### Screening crystals that contain tin for a target effective hole mass

Calculations with r2SCAN, performed in GPAW for one candidate at a time, are used to find which of 16 crystals that contain tin has an effective hole mass of 1.373 mₑ to within 0.060 mₑ.

For each candidate, the minimum direct gap is available from earlier calculations. The values are as follows.

```
candidate,structure,minimum direct gap (eV)
Zn3SnSe2S2,Cmm2,1.8
Si2GeSnO8,Pm,3.2
Si3Ge5Sn2,Imm2,0.6
Si2SnN4,Imma,2.3
Ba3Sn2,P4_32_12,0.8
HfSnS3O,Cm,0.8
Si2GeSnO8,Cmm2,3.4
SrCaSn2O6,Fm-3m,2.5
SnSiO4,P2_1/c,3.0
Si5Sn,Imm2,0.8
Ga2SnTe,I-42d,0.3
GeSn3O8,Pmmm,1.5
SnPbB2O6,R-3,4.7
Ca2ZrSnS6,P2_1/c,1.0
K2SnBiAsS6,P3,1.8
ZrGeSn2O8,Cmm2,2.6
```

Since earlier results for crystals that contain tin show a larger effective hole mass mostly where the minimum direct gap is larger, the candidates are chosen with this in view.

Starting with Zn3SnSe2S2, one obtains an effective hole mass of 0.661 mₑ.

This is too low, so a crystal with a larger minimum direct gap is taken next. The choice is Si2GeSnO8 (Cmm2), with a minimum direct gap of 3.4 eV, and it gives 1.408 mₑ.

It is thus the crystal that was sought, and the search ends here.